The aim is to find the number of layers at which MoTe2 (P6_3/mmc) has a band gap of 0.792 eV, within 0.020 eV. Method: LDA in Quantum ESPRESSO. Structures had been relaxed with rev-vdW-DF2 before these calculations. The search is limited to 1, 2, 3 and 4 layers, as runs at other settings are not possible.

First run: 1 layer, result 1.123 eV. Starting at the extreme setting left a value that is too high. Every remaining setting lies on one side. The next run uses 3 layers and gives 0.781 eV. This is within the tolerance of the target, so the search ends.